## Data for KNbO3 (R3m): static permittivity against biaxial strain in the (11-20) plane

Calculations with r2SCAN in the unnamed code were used to determine the biaxial strain in the (11-20) plane at which the static permittivity of KNbO3 (R3m) reaches 31.2, within 0.9. No settings other than -1, 0, +1 and +2 % were considered in the calculations.

The search is started at -1 %, where 43.4 is obtained.

A value that was too high was obtained in the first run, which used one of the two extreme settings. The remaining candidates all lay on one side, and 0 % was taken next. The result was 33.4.

The last step went the right way but not far enough, so +1 %, further on, is taken next. It gives 28.8.

Between the neighbouring settings 0 % and +1 % the result passes through the target 31.2, but neither setting gives a value within the tolerance. A straight line through the two results meets the target at about +0.5 %. The closer setting is 0 %, with 33.4.

For reference, all runs are collected below in the order in which they were performed.

| strain (%) | static relative permittivity |
|---|---|
| -1 | 43.4 |
| 0 | 33.4 |
| 1 | 28.8 |